At which biaxial strain in the (0001) plane does the mean nearest-neighbour distance of AlGa5PN5 (P3m1) reach 1.9748 Å, within 0.0020 Å? This is answered by calculations with PET-OMAD-S in UPET 0.3.1. Calculations are available only at the following settings: 0, +1.5, +3 and +4.5 %.

At +3 %, the starting point, the result is 1.9867 Å.

The current value is too high, and stretching a crystal usually moves its atoms apart. Accordingly, +1.5 % is chosen next. It gives 1.9808 Å.

A straight line through the last two runs reaches the target at about 0.0 %. The nearest available setting is 0 %, which gives 1.9707 Å.

Neither 0 % nor +1.5 % gives a result within the tolerance, although these neighbouring settings bracket the target of 1.9748 Å. Of the two, 0 % is closer, with 1.9707 Å. Interpolating linearly between them gives about +0.6 % for the target.

All runs described above are collected in the following table in the order of execution.

```
strain (%),mean nearest-neighbour distance (Å)
3,1.9867
1.5,1.9808
0,1.9707
```